Here's the question: at which strain along [001] under uniaxial stress does the volume per atom of Ti2TaCrC4 (Cmmm) reach 9.80 Å³, to within 0.01 Å³? We answer it with MACE-MPA-0 calculations in MACE 0.3.16. Before guessing, remember that the setting can only be -2, -1, 0, +1 and +2 %, because those are the runs we are able to do.

The first run, at 0 %, gives 9.90 Å³. Here is the reasoning. The value is too high, and stretching a crystal usually gives it more volume. Following that, we pick -2 % and get 9.79 Å³. That is within the tolerance, so we stop.